**Mean nearest-neighbour distance of Al2GaAs2P (P3m1) as a function of strain along [0001] under uniaxial stress**

Calculations with Quantum ESPRESSO 7.5 at the PBEsol level are used to find the strain along [0001] under uniaxial stress at which Al2GaAs2P (P3m1) has a mean nearest-neighbour distance of 2.4128 Å ± 0.0005 Å. The permitted settings are -1, -0.5, 0, +0.5 and +1 %. No other values can be requested.

Run 1: −1 %, result 2.4047 Å. The current value is too low. Since stretching a crystal usually moves its atoms apart, the next setting is 0 %, which gives 2.4100 Å.

From the last two points, a straight line predicts the target at about +0.53 %. Running at +0.5 %, the nearest available value, gives 2.4128 Å. The result matches 2.4128 Å within the tolerance. The search ends after three runs.

Table of runs, in the order performed:

```
strain (%)  mean nearest-neighbour distance (Å)
−1                                       2.4047
0                                        2.4100
0.5                                      2.4128
```